### Search for the strain along [010] under uniaxial stress that gives FeTeS (P2_1/c) a target density

The question is at which strain along [010] under uniaxial stress the density of FeTeS (P2_1/c) reaches 7.17 g/cm³, within 0.01 g/cm³. Calculations with PET-OMAD-S in UPET answer it. The set of accessible settings is limited to -1, 0, +1 and +2 %.

The first setting is 0 %. It yields 7.13 g/cm³. The last result was too low. It follows from physics that stretching a crystal usually lowers its density. The search accordingly proceeds to −1 %. The run gives 7.18 g/cm³. The target of 7.17 g/cm³ is met within the tolerance. The search stops here. Interpolation between the runs places the exact value of 7.17 g/cm³ at about −0.80 %.